We search for the biaxial strain in the (001) plane that brings the mean nearest-neighbour distance of ZrPbS (P4/nmm) to 2.662 Å ± 0.001 Å. All runs use PBEsol in VASP. The choice of setting is limited to -4.5, -3, -1.5 and 0 %.

First run: -3 %, giving 2.657 Å. So far the value is too low. We know that stretching a crystal usually moves its atoms apart. The search therefore moves to -1.5 % and obtains 2.662 Å. This is within the tolerance, so the search ends.